# Identification of a crystal of prescribed Fermi velocity among crystals that contain indium

Among 12 crystals that contain indium, a crystal with a Fermi velocity of 9.4 ×10⁵ m/s (tolerance 0.2 ×10⁵ m/s) is sought. Candidates are calculated one after the other with rev-vdW-DF2 using CP2K 2026.2.

The table below lists the candidates together with their mean nearest-neighbour distance, as obtained in earlier calculations.

```
candidate  structure  mean nearest-neighbour distance (Å)
GaInSbN         Pmm2                                 2.25
InCu2Ag        F-43m                                 2.75
InPd       CsCl type                                 2.85
Li2InIr        F-43m                                 2.73
Li2InPd        F-43m                                 2.77
NaInO         P4/mmm                                 2.31
ZnIn2Ag      Heusler                                 3.05
InSn            Cmme                                 3.28
LiIn2Ir      Heusler                                 2.83
InP        rock salt                                 2.78
Li2InRh        F-43m                                 2.73
In2Ag         I4/mmm                                 3.06
```

Earlier results for crystals that contain indium show that a larger mean nearest-neighbour distance mostly goes with a higher Fermi velocity. This is used to guide the choice of candidates. For Li2InIr, the first candidate, a Fermi velocity of 7.7 ×10⁵ m/s is calculated. Since the result is too low, a larger mean nearest-neighbour distance is required. The candidate LiIn2Ir (2.83 Å) gives 8.7 ×10⁵ m/s. A straight line through the last two results puts the target at a mean nearest-neighbour distance of about 2.90 Å. Of the candidates left, InPd comes nearest, at 2.85 Å. It gives 9.3 ×10⁵ m/s. InPd meets the target with 9.3 ×10⁵ m/s, after three runs.